# Finding the pressure that gives K2SrH2Br2 (P4/mmm) the wanted volume per atom

The question is at which pressure the volume per atom of K2SrH2Br2 (P4/mmm) comes to 26.0 Å³, within 0.4 Å³. It is settled by PBE+D3 calculations run in SIESTA. Runs are possible only at 0, 2, 4 and 8 GPa.

At 0 GPa the result is 31.8 Å³. Current result too high, and pressure lowers the volume per atom, so the search moves to 2 GPa. Result: 28.3 Å³.

By a straight line through the last two points, the target lies at about 3.3 GPa. The run at 4 GPa, the closest setting available, gives 26.3 Å³. The search ends with this run, as the result lies within the tolerance.

Full run list, in order:

```
pressure (GPa)	volume per atom (Å³)
0	31.8
2	28.3
4	26.3
```